### Finding the share of Si replaced by Ti at which SiO2 (rutile) reaches a target volume per atom

The goal is a volume per atom of 8.04 Å³ for SiO2 (rutile), within 0.10 Å³, by adjusting the share of Si replaced by Ti. The runs below were done with PBE in VASP. Only the following settings can be run: 0, 25, 50, 75 and 100 %.

The first calculation is at 50 % and yields 9.35 Å³. Too high so far. To see which way the value moves, a second run at 0 % is needed, and it gives 8.05 Å³. This result is close enough to 8.04 Å³, and the search ends after two runs.